For HfTiO4 (P2_1), the biaxial strain in the (001) plane is varied until the minimum direct gap reaches 2.59 eV within 0.01 eV. All runs use PBEsol in VASP. Calculations can be performed at -2.25, -1.5, -0.75 and 0 % only.

The first run, at 0 %, gives 2.56 eV.

With the first run at an end of the range and its value too low, only one direction is left to explore. The workflow continues with −0.75 %: 2.59 eV. That lies within the tolerance, which ends the search.